We searched 10 indium-doped crystals for a crystal whose substitution energy equals 0.924 eV to within 0.100 eV, calculating one candidate at a time with PBEsol in the unnamed plane-wave code. Earlier calculations had given the change in volume per atom of every candidate. These values are collected in the following table.

| candidate | crystal structure | defect | change in volume (%) |
|---|---|---|---|
| BaMgAgGe2 | I-4m2 | In-doped, cell of 45 atoms | 1.027 |
| MgSiO3 | Cmcm | In-doped, cell of 60 atoms | 3.483 |
| AlCo | CsCl type | In-doped, cell of 32 atoms | 2.017 |
| Si3Ge4 | Imm2 | In-doped, cell of 28 atoms | 2.018 |
| TiNbAl6 | C2/m | In-doped, cell of 24 atoms | 1.592 |
| SiGeSn2 | P3m1 | In-doped, cell of 32 atoms | −0.201 |
| GaAlP2 | I-42d | In-doped, cell of 32 atoms | 1.337 |
| AuPdSn8 | C222 | In-doped, cell of 30 atoms | −0.153 |
| GeO2 | Pbcn | In-doped, cell of 24 atoms | 4.993 |
| Li7Sn2 | Cmmm | In-doped, cell of 36 atoms | 0.433 |

Among indium-doped crystals, earlier results showed that the substitution energy was mostly higher where the change in volume per atom was larger, and candidates were chosen accordingly.

The first candidate was In-doped MgSiO3, for which the substitution energy came out as 6.536 eV. The value was above the target. A crystal with a smaller change in volume per atom, In-doped SiGeSn2 at −0.201 %, was calculated next and yielded 0.158 eV. A straight line through the last two results placed the target at a change in volume per atom of about 0.241 %. Of the remaining candidates, In-doped Li7Sn2 came closest (0.433 %) and gave 0.901 eV. This crystal met the requirement, and the search ended after three runs.